The question here is which of 14 crystals of space group Pmmm has a maximum atomic spin moment of 0.657 μB, within 0.060 μB. The maximum atomic spin moment is calculated with PBEsol in FLEUR, one candidate at a time. We begin from the density of states near the Fermi level of each candidate, known from earlier calculations and shown in the table below.

| candidate | DOS within 0.2 eV of the Fermi level (states/eV per atom) |
|---|---|
| Fe2Ni3Pt3 | 0.843 |
| CoNi2Pt | 1.205 |
| Fe2PdPt | 0.643 |
| Co2PdPt | 1.164 |
| FeNiPt2 | 1.085 |
| Fe2NiPt | 0.629 |
| Fe3Co3Pt2 | 1.036 |
| CoNiPt2 | 1.162 |
| MnCu3 | 0.561 |
| Mn2Zn4FePt | 0.634 |
| FeNi2Pt | 1.058 |
| Ni3Au | 1.502 |
| MnCoNi5Cu | 1.089 |
| MnNiPdPt | 0.952 |

Earlier results for crystals of space group Pmmm show that those with a higher density of states near the Fermi level mostly have a smaller maximum atomic spin moment. This guides the choice of the next candidate. The first candidate is Mn2Zn4FePt, and its maximum atomic spin moment comes out as 3.171 μB. The value lies above the target, so the next candidate should have a higher density of states near the Fermi level. We choose Ni3Au (1.502 states/eV per atom) and obtain 0.627 μB. This is the crystal that was sought, so the search ends here.